For ScZnInO4 (R3m), the question was which biaxial strain in the (0001) plane would bring the band gap to 2.239 eV, within 0.004 eV. Runs with r2SCAN in VASP were made to settle it. The available settings were -2, -1, 0, +1 and +2 %, and no calculations were made between or beyond them.

The search started with a run at 0 %, which gave 2.285 eV. The value was too high. Since one run could not tell us the direction, we tried -2 % next and obtained 2.323 eV. Treating the last two results as lying on a straight line gave an estimate of about +2.4 %, so the next run was made at +2 %, yielding 2.237 eV. This was within the tolerance of the target, and the search ended after three runs.